The task is to find, among 13 crystals that contain aluminium, one with a minimum direct gap of 4.306 eV within 0.200 eV. Candidates are calculated one after another using PBE in ABINIT. Structural relaxation was done beforehand, with PBEsol.

The table below lists the mean atomic mass of each candidate, which is already known.

```json
[
  {"candidate": "Al2SbAs", "structure": "P-4m2", "mean atomic mass (u)": 62.7},
  {"candidate": "Al5BiP4", "structure": "I-4", "mean atomic mass (u)": 46.8},
  {"candidate": "GaAl3N4", "structure": "Pm", "mean atomic mass (u)": 25.8},
  {"candidate": "YScAl2O6", "structure": "R3", "mean atomic mass (u)": 28.4},
  {"candidate": "YScAl2N4", "structure": "Pmmm", "mean atomic mass (u)": 30.5},
  {"candidate": "BaAl2SnO6", "structure": "I-42m", "mean atomic mass (u)": 40.6},
  {"candidate": "Sc3AlN4", "structure": "Cmmm", "mean atomic mass (u)": 27.2},
  {"candidate": "Sr3NbAlO7", "structure": "I4mm", "mean atomic mass (u)": 41.2},
  {"candidate": "AlGaO3", "structure": "R-3", "mean atomic mass (u)": 28.9},
  {"candidate": "Al2S3", "structure": "Cc", "mean atomic mass (u)": 30.0},
  {"candidate": "Y3AlO6", "structure": "R3", "mean atomic mass (u)": 39.0},
  {"candidate": "AlGaInAs3", "structure": "P3m1", "mean atomic mass (u)": 72.7},
  {"candidate": "Al5SbP4", "structure": "I-4", "mean atomic mass (u)": 38.1}
]
```

To guide the choice, we rely on earlier results for crystals that contain aluminium: where the mean atomic mass is higher, the minimum direct gap is mostly smaller. First, YScAl2O6 is calculated, giving a minimum direct gap of 4.795 eV. Since the value is too high, we try Al2S3, whose mean atomic mass is higher at 30.0 u. The result is 2.949 eV. The result is below the target, so we move to a crystal with a lower mean atomic mass. We choose AlGaO3 (28.9 u), which gives 4.245 eV. As this falls within the tolerance, the search ends with this crystal, after three runs in total.